This section finds the strain along [010] under uniaxial stress at which Si (Cmcm) has a minimum direct gap of 1.087 eV, within 0.010 eV. The runs use HSE06@PBE in GPAW 26.7.0. The structures used here come from an earlier relaxation with PBE. The available runs are limited to -3.6, -2.4, -1.2 and 0 %.

The search starts at 0 %. This gives 1.135 eV. Too high a result at the end of the range leaves only one direction open. The first run gave such a result. The next run therefore uses -1.2 %. It yields 1.080 eV. This meets the target of 1.087 eV within the tolerance. The search is complete.